Determination of the pressure yielding a specified lattice parameter a for Ir3Ru4 (P3m1)

Calculations with PET-OMAD-S in UPET were used to find the pressure at which Ir3Ru4 (P3m1) attains a lattice parameter a of 2.6938 Å, within 0.0010 Å. The settings available for the runs are limited to 0, 3, 6 and 12 GPa.

Initially, a value of 2.7016 Å was obtained at 0 GPa. Because pressure usually shortens the lattice parameters, a value that is too high indicates on which side the next setting should lie. Accordingly, 6 GPa was tried, with a result of 2.6870 Å. By a linear estimate, the target is reached at about 3.2 GPa. The run at the nearest setting, 3 GPa, yielded 2.6942 Å. As this falls within the tolerance, no further settings were examined.